**Screening crystals of space group Imm2 that contain nitrogen for a target effective electron mass**

Which of 10 crystals of space group Imm2 that contain nitrogen has an effective electron mass of 0.38 mₑ, within 0.01 mₑ? We calculate the effective electron mass one candidate at a time with PBEsol in VASP. From earlier calculations, the candidates have the following values of band gap.

| candidate | band gap (eV) |
|---|---|
| Si2GeSn3N8 | 0.860 |
| NaLi2N3O6 | 2.047 |
| Al2GaP2N | 0.767 |
| AlGa4In2N7 | 0.808 |
| YSc2In3N6 | 0.485 |
| YScGaN3 | 0.861 |
| In2B3N5 | 1.226 |
| Ge3Sn3N8 | 0.501 |
| Y2Sc2GaIn2N7 | 1.191 |
| Zr3Ge3N8 | 0.793 |

For crystals of space group Imm2 that contain nitrogen, earlier results suggest that the effective electron mass is mostly larger where the band gap is larger, and the search follows this trend.

We start with Zr3Ge3N8, which gives 0.27 mₑ. The value is too low, and Si2GeSn3N8, having a larger band gap of 0.860 eV, is therefore examined. It gives 0.19 mₑ. Against expectation, Si2GeSn3N8 moved the result away from the target. The band gap is clearly only part of the picture, and we continue. Since the value falls short, we try YScGaN3, whose band gap is larger at 0.861 eV. It gives 0.34 mₑ. Since the value falls short, we try Y2Sc2GaIn2N7, whose band gap is larger at 1.191 eV. It gives 0.38 mₑ. That matches the target of 0.38 mₑ, so this is the crystal sought.